Finding the share of Pb replaced by Hg that gives NaLi2Pb (Heusler) a chosen volume per atom

This part searches for a value of the share of Pb replaced by Hg that brings the volume per atom of NaLi2Pb (Heusler) to 21.55 Å³. Results within 0.07 Å³ count as a match. The method is PET-OMat-S, and the program is UPET 0.3.1. Results can be computed for 0, 25, 50, 75 and 100 %, but not for any other setting.

The search begins at 25 %. Here the result is 21.67 Å³. This is too high. One result is not enough to tell which way to change the setting. I therefore tried 50 %, which gives 21.34 Å³. The settings 25 % and 50 % are neighbours. The target of 21.55 Å³ lies between their results. Neither result is within the tolerance. The closest one is 25 %, with 21.67 Å³. A straight line between the two results reaches the target at about 34 %.